# Target elastic constant C11 among crystals of space group Pm-3m that contain oxygen

This record asks which of 11 crystals of space group Pm-3m that contain oxygen has an elastic constant C11 of 51.80 GPa, to within 4.00 GPa. The elastic constant C11 is calculated for one candidate at a time with PBEsol in VASP 6.6.1. The candidates and their volumes per atom, as obtained in earlier calculations, are as follows:

| candidate | volume per atom (Å³) |
|---|---|
| K3IO | 29.2 |
| Rb3BrO | 32.4 |
| K3AuO | 28.2 |
| Ba3GeO | 29.8 |
| Sr3SnO | 26.5 |
| Cd3SiO | 18.6 |
| Ca3SiO | 20.2 |
| Li3AuO | 11.9 |
| BaCa3O | 29.2 |
| K3BrO | 27.7 |
| Mg3NiO4 | 9.1 |

Earlier work on crystals of space group Pm-3m that contain oxygen suggests that their volumes per atom and elastic constants C11 mostly move in opposite directions, a larger volume per atom going with a lower elastic constant C11. That guided the selection here. First candidate: Rb3BrO, 42.42 GPa. As the result falls short of the target, the next candidate has a smaller volume per atom. K3IO (29.2 Å³) yields 44.13 GPa. The value is below the target, so K3AuO is chosen for its smaller volume per atom of 28.2 Å³. Its result is 46.76 GPa. To bring the value up, a candidate with a smaller volume per atom is needed. K3BrO, whose volume per atom is 27.7 Å³, gives 49.20 GPa. That matches 51.80 GPa closely enough, so the search stops after four runs.